This section looks at the transverse speed of sound of Al2AsP (Pmn2_1). We look for the share of Al replaced by Ga where it equals 3.069 km/s, within 0.030 km/s. All runs use PET-OMAD-S in UPET 0.3.1. The runs are limited to 0, 25, 50, 75 and 100 %.

We start at 100 %. The result is 2.938 km/s.

The search started at one end of the range, and the result was too low. That leaves only the settings on one side. I chose 75 % for the next run. The result was 3.056 km/s. This result is within the tolerance. The search took two runs in total.